# Co4PdPt3 (Pmmm): finding the pressure that gives a target volume per atom

At which pressure does the volume per atom of Co4PdPt3 (Pmmm) come to 12.38 Å³, within 0.04 Å³? This is determined here by calculations with EAM, carried out in LAMMPS. Runs can be performed at 0, 4, 8, 12 and 16 GPa, and at no settings in between.

Starting from 0 GPa, the first result is 12.91 Å³.

At this point the result is too high. It is known that pressure lowers the volume per atom. This points the search toward 4 GPa, where the value is 12.69 Å³.

A straight line through the last two runs reaches the target at about 9.6 GPa. The nearest available setting is 8 GPa, which gives 12.49 Å³.

A linear estimate from the last two results places the target near 10.2 GPa, so the next run is at 12 GPa, the closest available setting. It yields 12.30 Å³.

Both neighbouring settings, 8 GPa and 12 GPa, miss the tolerance, although the target of 12.38 Å³ lies between their results. The search therefore reports 12 GPa as the closest, with 12.30 Å³. Interpolating linearly between the two results gives an estimate of about 10.3 GPa.